Among 11 crystals that contain germanium, we look for one with a mean nearest-neighbour distance of 2.457 Å within 0.030 Å, calculating the mean nearest-neighbour distance with PBEsol in VASP 6.6.1 for one candidate at a time.

For all candidates, the mean atomic mass is known in advance, as the following table shows.

```json
[
  {"candidate": "NiPtGe2 (Pm)", "mean atomic mass (u)": 100},
  {"candidate": "GeSnO4 (Pmn2_1)", "mean atomic mass (u)": 43},
  {"candidate": "Ti2Pt2SiGe (P-4m2)", "mean atomic mass (u)": 98},
  {"candidate": "V2GeSn (R3m)", "mean atomic mass (u)": 73},
  {"candidate": "Zr2TiGeO8 (Cm)", "mean atomic mass (u)": 36},
  {"candidate": "GaGeN2 (P6_3/mmc)", "mean atomic mass (u)": 43},
  {"candidate": "AgPd2Ge (Heusler)", "mean atomic mass (u)": 98},
  {"candidate": "Cu3Ge (I4/mmm)", "mean atomic mass (u)": 66},
  {"candidate": "Cd2Cu2Ag2GeSnSe8 (C2)", "mean atomic mass (u)": 87},
  {"candidate": "HfGeO4 (F-43m)", "mean atomic mass (u)": 53},
  {"candidate": "Cd2GeSnAs4 (P1)", "mean atomic mass (u)": 89}
]
```

The choice follows a trend from earlier results for crystals that contain germanium: where the mean atomic mass is higher, the mean nearest-neighbour distance is mostly larger as well.

1. The first candidate is GaGeN2, and its mean nearest-neighbour distance comes out as 1.856 Å.
2. We continue with Cd2Cu2Ag2GeSnSe8, whose mean atomic mass is higher at 87 u, because the last result is too low. This yields 2.453 Å.

This crystal is the one the search looks for, so it ends here.